Which of these 9 zinc vacancies comes to a defect formation energy of 1.57 eV, within 0.10 eV? Each is calculated in turn with MACE-MPA-0+D3(BJ) using MACE 0.3.16.

The candidates and their outward shifts of the neighbours, as found in earlier calculations, are these:

| candidate | crystal structure | defect | mean outward shift of neighbours (Å) |
|---|---|---|---|
| Zn3HgTe2Se2 | Pmm2 | Zn vacancy (site 3 of 3), cell of 31 atoms | −0.17 |
| MgZnSeS | P3m1 | Zn vacancy, cell of 35 atoms | 0.01 |
| Zn3CdSe2S2 | P3m1 | Zn vacancy (next to 4 Se), cell of 31 atoms | −0.16 |
| ZnSiO3 | Imm2 | Zn vacancy, cell of 29 atoms | 0.08 |
| Zn2CdO3 | P3m1 | Zn vacancy (site 2 of 2), cell of 23 atoms | 0.17 |
| ZnCd3Te2Se2 | Cmm2 | Zn vacancy, cell of 31 atoms | −0.16 |
| MgZn4O5 | R3m | Zn vacancy (site 4 of 4), cell of 29 atoms | 0.15 |
| Mg2ZnCdO4 | Cm | Zn vacancy (site 1 of 2), cell of 31 atoms | 0.18 |
| Zn4CdS5 | R3m | Zn vacancy (site 4 of 4), cell of 29 atoms | −0.05 |

Among zinc vacancies, a larger outward shift of the neighbours has mostly gone with a higher defect formation energy in earlier results, and the search uses this. We begin with the Zn vacancy in Mg2ZnCdO4. Its defect formation energy comes out as 5.11 eV. Too high. The next candidate should have a smaller outward shift of the neighbours, so we take the Zn vacancy in Zn3HgTe2Se2 (−0.17 Å). Its result is 1.61 eV. With a value this close to the target of 1.57 eV, this crystal is the answer, found after two runs.